There are 11 crystals that contain tin to choose from, and the aim is a maximum zone-centre phonon frequency without LO shift of 170 cm⁻¹, within 20 cm⁻¹. Each candidate's maximum zone-centre phonon frequency without LO shift is computed separately at the r2SCAN+rVV10 level in the unnamed code. Earlier calculations give the mean nearest-neighbour distance of each candidate, as listed in the table below.

| candidate | mean nearest-neighbour distance (Å) |
|---|---|
| HfGe2SnO6 (P4/mmm) | 2.17 |
| TiSnPb2O6 (P4mm) | 2.05 |
| TiSnS4 (P-3m1) | 2.50 |
| SnPBr (P3m1) | 2.68 |
| MoSnTe4 (P-6m2) | 2.88 |
| SnBiBr (P3m1) | 3.10 |
| TiSnSe2S2 (P3m1) | 2.55 |
| GeSnSe2 (Pmc2_1) | 2.60 |
| SnAsBr (P3m1) | 2.76 |
| SnSbBr (P3m1) | 2.94 |
| Sn2SeS (R-3m) | 2.92 |

Which candidate to try is decided with reference to crystals that contain tin, for which earlier work shows that a larger mean nearest-neighbour distance is mostly accompanied by a lower maximum zone-centre phonon frequency without LO shift.

The calculation for SnPBr, the first candidate, yields 316 cm⁻¹. To lower the result, a candidate with a larger mean nearest-neighbour distance is needed, and MoSnTe4 (2.88 Å) is calculated next, giving 282 cm⁻¹. As the result exceeds the target, the next candidate should have a larger mean nearest-neighbour distance. SnBiBr, with 3.10 Å, yields 143 cm⁻¹. Of the candidates not yet calculated, SnSbBr, with a mean nearest-neighbour distance of 2.94 Å, lies nearest to the linear estimate of 3.06 Å. It gives 172 cm⁻¹. This is the crystal that was sought, and the search ends after four runs.